### AgIrRu2 (Pmm2): search over biaxial strain in the (001) plane for a target density

The question was at which biaxial strain in the (001) plane the density of AgIrRu2 (Pmm2) came to 14.666 g/cm³, within 0.010 g/cm³. This was answered by PET-OMAD-S calculations in UPET. Runs were possible only at -1, -0.5, 0, +0.5 and +1 %.

Started at 0 %. Result: 14.632 g/cm³. Since the value was too low and stretching a crystal usually lowers its density, the setting was moved to −1 %. That run gave 14.780 g/cm³. Target bracketed by −1 % and 0 %. Next run at −0.5 %, in between: 14.705 g/cm³. The search stopped without success. Runs at the neighbouring settings −0.5 % and 0 % fell on either side of the target, 14.666 g/cm³, both outside the tolerance. 0 % was the closer, with 14.632 g/cm³. By linear interpolation the target corresponded to about −0.23 %.